Let us find the pressure at which GaBP2 (P-4m2) reaches a minimum direct gap of 2.063 eV, to within 0.005 eV. We try settings one at a time, calculating each with PySCF 2.15.1 at the PBEsol0 level. The atomic positions and cell shapes were taken from a relaxation with PBEsol. For this exercise, a calculation can be done at 0, 1.5, 3 and 4.5 GPa, but not in between or beyond these values.

Our first try is at 0 GPa, and it comes out at 2.089 eV. We began at one end of the range and got a value above the target. The search can only continue in one direction now. Trying 1.5 GPa gives 2.061 eV. That is within the tolerance of the target, so no further runs are needed. For the record, interpolation between the runs puts exactly 2.063 eV at roughly 1.39 GPa.